The aim is to find the strain along [110] under uniaxial stress at which the minimum direct gap of MgZnO2 (P4/mmm) reaches 2.864 eV, within 0.007 eV. Calculations with PBEsol in FLEUR answer this. Only the settings -3, -1.5, 0, +1.5 and +3 % were available for the runs.

A first calculation at 0 % returns 2.843 eV.
The value is too low. A single run cannot show the trend, so we also run at +3 %. That gives 2.678 eV.
Reversing direction, we run at −1.5 %. It returns 2.861 eV.
The result is within the tolerance. No further runs are needed.